This section describes a search among 13 lithium-doped crystals for a substitution energy of -2.203 eV (tolerance 0.200 eV). Candidates were calculated sequentially with PBE in VASP.

Each candidate's change in volume per atom is already known from earlier calculations, and the values are tabulated as follows.

```
candidate   crystal structure                      defect  change in volume (%)
BaYCu2O5               P4/mmm  Li-doped, cell of 36 atoms                  -0.3
LaZn                CsCl type  Li-doped, cell of 32 atoms                   0.5
ZnCdTe2                  P3m1  Li-doped, cell of 36 atoms                  -0.1
BaZnSbF                P4/nmm  Li-doped, cell of 32 atoms                   0.1
Ag2PdO2                  Immm  Li-doped, cell of 35 atoms                  -1.6
Ni2AgSn               Heusler  Li-doped, cell of 32 atoms                   0.5
Mg4SiGeO8                P3m1  Li-doped, cell of 28 atoms                   2.3
CaMg2S3O12             P6_3/m  Li-doped, cell of 36 atoms                   0.2
CaCu2O3                  Pmmn  Li-doped, cell of 24 atoms                  -1.0
Zn4TeSe3                P-43m  Li-doped, cell of 32 atoms                  -0.3
Cu                        fcc  Li-doped, cell of 27 atoms                   0.1
Mg2TiGeO6                  R3  Li-doped, cell of 40 atoms                   0.2
Mg4ZrN4                 P-43m  Li-doped, cell of 36 atoms                  -1.0
```

Earlier results for lithium-doped crystals show that those with a larger change in volume per atom mostly have a higher substitution energy, and this trend was used to guide the choice of candidates. The first calculation, for Li-doped Cu, yields a substitution energy of -0.197 eV. Since the result is too high, a candidate with a smaller change in volume per atom was selected, namely Li-doped Mg4ZrN4 (-1.0 %), which gives 0.079 eV. Contrary to the expected trend, Li-doped Mg4ZrN4 moves the result away from the target, so the change in volume per atom cannot be the sole guide. As the result exceeds the target, we turned to Li-doped Ag2PdO2, whose change in volume per atom is smaller (-1.6 %). The calculated value is -2.084 eV. This crystal is therefore the one sought, and the search ends here.